**Locating a wanted electronic permittivity among crystals that contain sulfur**

The search covers 10 crystals that contain sulfur and seeks an electronic permittivity of 7.0, within 0.1, using r2SCAN in the unnamed code for one candidate after another. The calculations use crystal structures relaxed beforehand with another method, PBEsol. Each candidate already has a calculated minimum direct gap from earlier work, listed here:

```
candidate  structure  minimum direct gap (eV)
Zn2CdSe2S       P3m1                    1.756
VCu3S4         P-43m                    1.564
Zn2SeS          P3m1                    2.118
InBiS3           R3c                    1.731
ScTlS2      P6_3/mmc                    1.882
NbCu3S4        P-43m                    2.268
MgZnS2         P-4m2                    3.273
Bi4SeS5       P2_1/m                    1.376
AgGaS2         I-42d                    1.508
TaCu3S4        P-43m                    2.530
```

Earlier results for crystals that contain sulfur show that those with a larger minimum direct gap mostly have a lower electronic permittivity. This guides the choice of candidates.

Zn2CdSe2S comes first and gives 6.1. Since the value lies below the target, the search picks VCu3S4, whose minimum direct gap of 1.564 eV is smaller. It gives 7.0. This matches the target of 7.0, and the search ends after two runs.